**Search among crystals of space group P-43m for a target transverse speed of sound**

The search concerns 10 crystals of space group P-43m, of which one with a transverse speed of sound of 3.369 km/s (within 0.080 km/s) is wanted. Each transverse speed of sound is calculated separately with PET-OMat-S+D3(BJ) in UPET.

The volume per atom of each candidate is known from earlier calculations and is listed below.

| candidate | volume per atom (Å³) |
|---|---|
| Mg4Te3Se | 31.072 |
| Zn4Te3Se | 26.787 |
| Hg4Te3Se | 33.758 |
| Cd4Te3Se | 33.155 |
| Hg4TeSe3 | 30.918 |
| Ga3InSb4 | 30.294 |
| GaAl3As4 | 22.821 |
| Al3InN4 | 11.599 |
| AlIn3N4 | 14.227 |
| GaIn3Sb4 | 33.436 |

Earlier results for crystals of space group P-43m show that a larger volume per atom mostly goes with a lower transverse speed of sound. This is used to guide the choice. The first candidate is Cd4Te3Se, for which a transverse speed of sound of 1.448 km/s is obtained. Too low a value is obtained, so the search moves to a smaller volume per atom. For AlIn3N4, with 14.227 Å³, the result is 3.333 km/s. With this result, the search is concluded. This crystal meets the target.